Question: at which biaxial strain in the (001) plane does the volume per atom of MnAl2FeSn2 (P-4m2) reach 16.280 Å³, within 0.040 Å³? Calculations with AM05 in VASP 6.6.1 answer it. Calculations can be done at -3.6, -2.4, -1.2 and 0 % and at no other settings.

At 0 %, the first run gives 16.531 Å³. The current result is too high. This points to −1.2 %, because stretching a crystal usually gives it more volume, and the run at −1.2 % gives 16.278 Å³. This meets the target of 16.280 Å³ within tolerance, and no further runs are needed. Exactly 16.280 Å³ would lie at about −1.19 %, interpolated between runs.